At which pressure does the minimum direct gap of GeCl3 (R-3) come to 3.41 eV, within 0.01 eV? This is determined here by calculations with LDA (VWN), carried out in FLEUR. The calculations start from structures that had previously been relaxed with HSE06+D3. Runs can be performed at 0, 1, 2, 3 and 4 GPa, and at no settings in between.

The first run, at 0 GPa, gives 3.37 eV.
The opening run sat at one end of the available settings, and the value it produced was too low. The remaining candidates all lie on one side, so 1 GPa comes next. Its result is 3.41 eV.
The value is close enough to the target, and the search ends after two runs.